Tuning the maximum atomic spin moment of MnS (wurtzite) by pressure

The question is at which pressure the maximum atomic spin moment of MnS (wurtzite) equals 4.452 μB, to within 0.006 μB. It is answered by mBEEF calculations carried out in VASP 6.6.1. The crystal structures were relaxed beforehand with PBEsol. Runs are available only at the following settings: 0, 1.5, 3, 4.5 and 6 GPa.

First run: setting 0 GPa, result 4.501 μB. The initial run, at the outermost available setting, gave a value that is too high. One side of the range is left. 1.5 GPa is tried next and yields 4.488 μB. Assuming a linear dependence between the last two runs gives 5.7 GPa. The closest setting available, 6 GPa, yields 0.829 μB. The target is bracketed by 1.5 GPa and 6 GPa. Run at 4.5 GPa, in between: 4.456 μB. This meets the target within the tolerance, which concludes the search.

Each run described above appears below, ordered by time of execution.

```
pressure (GPa)  max. spin moment of an atom (μB)
0                                          4.501
1.5                                        4.488
6                                          0.829
4.5                                        4.456
```